Identification of a crystal with a target mean nearest-neighbour distance among crystals that contain cadmium

Among 11 crystals that contain cadmium, the one with a mean nearest-neighbour distance of 2.42 Å, within 0.02 Å, was sought. The mean nearest-neighbour distance was calculated for one candidate at a time at the HISS level with the unnamed code. The mean atomic mass of each candidate, which is already known, is listed in the following table.

| candidate | mean atomic mass (u) |
|---|---|
| CdCu2PbTeS3 (Cm) | 83.81 |
| Cd8Cu3Pt (Pm-3m) | 107.08 |
| Cd2Cu (antifluorite) | 96.12 |
| CdSiP2 (I-42d) | 50.61 |
| Be4CdTe5 (I-4m2) | 78.65 |
| Cd8CuPt3 (Pm-3m) | 129.01 |
| Cd2Si (antifluorite) | 84.30 |
| ZnCd3S4 (P3m1) | 66.36 |
| Cd2SiO4 (I4/mmm) | 45.27 |
| CdSiAs2 (I-42d) | 72.58 |
| Cd2SeO (P-4m2) | 79.95 |

Among crystals that contain cadmium, a higher mean atomic mass has been found in earlier results to go mostly with a larger mean nearest-neighbour distance, and the selection was guided accordingly.

The search was started with Be4CdTe5, giving 2.48 Å. A crystal with a lower mean atomic mass was required, since the result was too high. For CdSiAs2, with 72.58 u, the calculation yielded 2.42 Å. Since this result lies within the tolerance, the search was concluded with this crystal.